Problem: which of 10 crystals of three elements has an effective hole mass of 0.63 mₑ, within 0.04 mₑ? The effective hole mass is calculated with PBE in Quantum ESPRESSO 7.5, one candidate at a time.

Given data: the band gap of every candidate, taken from earlier calculations.

| candidate | structure | band gap (eV) |
|---|---|---|
| NaAu3Se2 | P-3m1 | 0.85 |
| Na3LiI4 | P-43m | 3.83 |
| Mg5Te3Se2 | R3m | 1.76 |
| Na5Br4Cl | I4/mmm | 4.16 |
| PbZrO3 | Amm2 | 2.70 |
| Cd5Te3Se2 | I-4m2 | 0.40 |
| Pb2SeS | R3m | 0.75 |
| Mg3Ga2N4 | C2/c | 1.41 |
| BeAl2O4 | Pnma | 6.13 |
| AlB6Sb7 | R3 | 0.76 |

Among crystals of three elements, a larger band gap has mostly gone with a larger effective hole mass in earlier results, so the search uses this as a guide.

First comes NaAu3Se2. Its effective hole mass is 0.40 mₑ.

To bring the value up, Mg5Te3Se2 is taken next, since its band gap is larger (1.76 eV). The result is 0.51 mₑ.

A straight line through the last two results puts the target at a band gap of about 2.75 eV. Of the crystals left, PbZrO3 comes nearest (2.70 eV) and gives 0.62 mₑ.

That matches the target of 0.63 mₑ, and the search stops after three runs.